Tuning the electron affinity of MgO (zinc blende) through the thickness of a film with (110) faces

We determine, through calculations with HSE06@PBE in GPAW 26.7.0, the thickness of a film with (110) faces at which the electron affinity of MgO (zinc blende) equals 2.28 eV within 0.01 eV. The calculations start from structures that had already been relaxed with LDA. Because the runs could be performed only at 6.4, 8, 9.6 and 11.2 Å, the search for the wanted value is restricted to these settings.

At 11.2 Å, the initial run gives 2.26 eV. With the first run at a limit of the range and its value too low, the search could move in one direction only. It turned next to 8 Å, and the result was 2.30 eV.

Since the target falls between the values at 8 Å and 11.2 Å, we try 9.6 Å, which lies in between, and obtain 2.28 eV. That is close enough to the target of 2.28 eV, and the search is complete after three runs.